Among 10 crystals that contain antimony, a crystal is sought whose elastic constant C12 is 23.8 GPa, within 2.0 GPa. Each candidate is calculated in turn with r2SCAN, using the unnamed code.

Values of volume per atom from prior calculations are available for all candidates:

| candidate | structure | volume per atom (Å³) |
|---|---|---|
| Al2SbAs | P3m1 | 26.07 |
| Al4SbAs2P | P-42m | 23.79 |
| MnCo2Sb | Heusler | 13.32 |
| Zn3Sb2P4 | P-43m | 23.59 |
| ScSbO4 | I-4 | 26.62 |
| Al2SbAs | P-4m2 | 26.05 |
| NaSbSe2 | R-3m | 25.84 |
| KGeSb | P6_3mc | 32.15 |
| ScAl2GaSb4 | P4/mmm | 24.27 |
| AlIn3Sb3As | R3m | 31.88 |

Previous calculations on crystals that contain antimony show a tendency for the elastic constant C12 to be lower when the volume per atom is larger, and this informs the selection.

The first candidate is Zn3Sb2P4, whose elastic constant C12 comes out as 49.0 GPa. Since the result is too high, ScSbO4 is chosen next for its larger volume per atom of 26.62 Å³. The result is −7.2 GPa. A linear estimate places the target at a volume per atom of about 24.95 Å³. Among the remaining candidates, ScAl2GaSb4 is nearest with 24.27 Å³, and its result is 69.1 GPa. From a straight line through the last two points, a volume per atom of about 25.67 Å³ is expected to meet the target. NaSbSe2 comes closest at 25.84 Å³ and gives 23.0 GPa. The crystal therefore meets the requirement, and the search stops after four runs.